### Finding the share of Nb replaced by Ta at which Hf4Nb3C7 (C2/m) reaches a set formation energy

I search for the share of Nb replaced by Ta that gives Hf4Nb3C7 (C2/m) a formation energy of -1.010 eV/atom (tolerance 0.002 eV/atom), calculating with r2SCAN in VASP. The settings available to me are 0, 33.3, 66.7 and 100 %, and no others.

The first setting I try is 0 %. Result: -0.997 eV/atom. The first run already sat at an end of the available settings and gave a value that is too high. Only one direction is left to try. I took 66.7 %, which gives -1.021 eV/atom. Drawing a straight line through the last two results, I expect the target near 36 %. I run the closest setting, 33.3 %, and get -1.010 eV/atom. This is close enough to -1.010 eV/atom, and the search ends.

I list the runs above again in the table, in the order in which they were made.

| share replaced (%) | formation energy (eV/atom) |
|---|---|
| 0 | -0.997 |
| 66.7 | -1.021 |
| 33.3 | -1.010 |